Screening films with (001) faces that contain oxygen by their work function

Our question is which of 12 films with (001) faces that contain oxygen has a work function equal to 2.0 eV, within a tolerance of 0.1 eV. We answer it by calculating one candidate at a time, with PBEsol in Quantum ESPRESSO.

Before we begin, it is helpful to see the mean nearest-neighbour distance of each candidate. The values in the table come from earlier calculations.

```
candidate          crystal structure                     film  mean nearest-neighbour distance (Å)
Mg5Mn2Zn3O10(001)                  –  11 Å, Mn at the surface                                2.104
VO2(001)                    P4_2/mnm                    5.6 Å                                1.773
LiTiO2(001)                 I4_1/amd                    8.4 Å                                1.999
RuO2(001)                     rutile                    6.2 Å                                1.855
LiFeO2(001)                 I4_1/amd                    4.1 Å                                1.995
RhO2(001)                     rutile                    4.6 Å                                1.885
CrO2(001)                   P4_2/mnm                    7.2 Å                                1.775
NbO2(001)                       C2/m                   12.6 Å                                1.917
Ag2AuO6(001)                       –   7 Å, Ag at the surface                                2.076
Mg5Zn3Hg2O10(001)                  –  11 Å, Hg at the surface                                2.094
Ba2PdO3(001)                    Immm                    6.6 Å                                2.270
Ba2RuO4(001)                  I4/mmm                    6.7 Å                                2.219
```

It helps to know a trend seen in earlier results for films with (001) faces that contain oxygen: a larger mean nearest-neighbour distance usually comes with a smaller work function. We rely on this trend when picking candidates.

To begin with, we calculate Mg5Zn3Hg2O10(001) and find a work function of 3.6 eV. Because this is too high, the next run is for Ba2RuO4(001), a crystal with a larger mean nearest-neighbour distance (2.219 Å). It yields 2.0 eV. This crystal meets the target within the tolerance, which concludes the search.